For Si4Ge3C (P-43m), the share of Si replaced by Al is sought at which the lattice parameter a equals 5.285 Å within a tolerance of 0.001 Å. The calculations are done with MACE-MPA-0 in MACE. Calculations can be carried out only at the following settings: 0, 6.25, 12.5 and 25 %.

Starting at 25 %, the calculation gives 5.293 Å. The first run, at the extreme setting, gave a value that was too high, which leaves only one direction open. The run at 12.5 % comes next and yields 5.288 Å. Drawing a straight line through the last two points puts the target near 5.0 %. The next run is therefore made at 6.25 %, the nearest available setting, and gives 5.281 Å. The search ends without a setting that reaches 5.285 Å within the tolerance. Between the neighbouring settings 6.25 % and 12.5 % the target is crossed, but neither result is close enough. Of the two, 12.5 % comes closest with 5.288 Å. Interpolating linearly gives about 9.8 %.